SiC (zinc blende): the thickness of a hydrogen-capped film with (110) faces that gives a wanted electron affinity

We searched for the thickness of a hydrogen-capped film with (110) faces that brings the electron affinity of SiC (zinc blende) to 2.8 eV within 0.1 eV, using PBEsol in Quantum ESPRESSO. We can run at 6.2, 9.2, 12.3 and 15.4 Å and at no other setting.

Starting at 15.4 Å, we obtain 3.5 eV. Since the first run was already at an end of the range and came out too high, all remaining settings lie on one side. 12.3 Å is next and gives 3.4 eV.

Continuing in the same direction to 6.2 Å gives 2.8 eV, since the last step was not enough. This lies close enough to the target of 2.8 eV, and the search is complete after three runs.

The full sequence of runs is given below.

| thickness (Å) | electron affinity (eV) |
|---|---|
| 15.4 | 3.5 |
| 12.3 | 3.4 |
| 6.2 | 2.8 |